## Screening crystals of three elements for a chosen formation energy

Among 11 crystals of three elements, one with a formation energy of −1.00 eV/atom, within 0.04 eV/atom, is sought. Candidates are calculated one at a time with PBEsol+D3(BJ) in SIESTA. The candidates and their known mean atomic mass are as follows:

| candidate | mean atomic mass (u) |
|---|---|
| In2SeS (R3m) | 85.2 |
| ZnHgS2 (Cm) | 82.5 |
| GaInSb2 (P3m1) | 107.0 |
| HgCdTe2 (P3m1) | 142.1 |
| GaIn4Sb5 (Imm2) | 113.8 |
| CsTlF3 (Fm-3m) | 78.9 |
| Ga2SeS (Cm) | 62.6 |
| Mg5CdTe6 (Pm) | 83.3 |
| In3P2N (P3m1) | 70.1 |
| Zn5Te2S3 (I-4m2) | 67.8 |
| MgIn2S4 (spinel) | 54.6 |

Among crystals of three elements, a higher mean atomic mass mostly goes with a higher formation energy, according to earlier results. The search uses this. The first candidate is Ga2SeS, with a formation energy of −0.66 eV/atom. This is above the target. A candidate with a lower mean atomic mass should help, and MgIn2S4 has one, at 54.6 u. Its result is −0.98 eV/atom. This is the crystal that was looked for, and the search ends.